Out of 13 crystals that contain oxygen, the search looks for one with a density of 2.4 g/cm³ ± 0.3 g/cm³. Each candidate is calculated in turn with MACE-MPA-0 in MACE. The mean atomic mass of each candidate is already known and is listed below.

| candidate | mean atomic mass (u) |
|---|---|
| Li4Te6CO (P-62m) | 68.45 |
| InAgSeO (I2_12_12_1) | 79.42 |
| HfHgCO (P3m1) | 101.77 |
| ScIn3O6 (Cm) | 48.54 |
| ZnGeO2 (P4/nmm) | 42.50 |
| OsO2 (rutile) | 74.08 |
| BaTiSi3O9 (P-6c2) | 29.53 |
| ScTaGeO (P-6m2) | 78.63 |
| TaNbO5 (P-1) | 50.55 |
| Ba2ZrTaO6 (Fm-3m) | 64.28 |
| Na3LiC2O6 (Cm) | 16.33 |
| MnGa4FeO8 (F-43m) | 36.98 |
| CrAlO3 (R3c) | 25.39 |

Earlier results for crystals that contain oxygen show that those with a higher mean atomic mass mostly have a higher density. This guides the choice of the next candidate. The search starts with CrAlO3, which gives 4.4 g/cm³. To bring the result down, a crystal with a lower mean atomic mass is chosen, namely Na3LiC2O6 at 16.33 u, and it yields 2.2 g/cm³. As the result falls within the tolerance, this crystal is the one the search was for.